## Finding the biaxial strain in the (10-10) plane that gives ZnTe (wurtzite) a chosen density

The aim is to find the biaxial strain in the (10-10) plane at which the density of ZnTe (wurtzite) reaches 5.84 g/cm³, within 0.01 g/cm³. Calculations with PBEsol in VASP are used to answer this. At settings other than -2.4, -1.6, -0.8 and 0 %, no runs could be done.

The first run, at 0 %, gives 5.73 g/cm³. Up to this point the value was too low. It is known that stretching a crystal usually lowers its density, so the search moved to −0.8 % and obtained 5.79 g/cm³. A linear estimate from the last two runs puts the target at about −1.47 %, so the next run is at −1.6 %, the nearest setting available. It gives 5.85 g/cm³. This is within the tolerance, so the search ended after three runs.